Consider Sc3GaO6 (R3). Calculations with LDA in VASP are used to find the pressure at which its band gap equals 4.20 eV, to within 0.01 eV. The crystal structures used here had been relaxed beforehand with another method, PBEsol. Only the settings 0, 5, 10 and 20 GPa are open to calculation, so the search proceeds over this list alone.

Our first run is made at 0 GPa, and it gives 4.15 eV. The value from the first run, made at an extreme setting, is too low. Because no setting lies further out on that side, the search must turn toward the others, and the next run, with 5 GPa, gives 4.20 eV. That is close enough to 4.20 eV to meet the tolerance, and the search is therefore finished.